### Finding the share of Te replaced by Se that gives Cd5HgTe3S3 (Pm) a target density

Using SIESTA at the revPBE+D3(BJ) level, we search for the share of Te replaced by Se that brings the density of Cd5HgTe3S3 (Pm) to 5.726 g/cm³ within 0.010 g/cm³. Within this study, simulations are restricted to 0, 33.3, 66.7 and 100 %.

Initially, at 33.3 %, the value is 5.798 g/cm³. The value exceeds the target. Since a single run gives no direction, we try 66.7 % next, obtaining 5.726 g/cm³. The result agrees with the target of 5.726 g/cm³ within the tolerance, and the search is complete.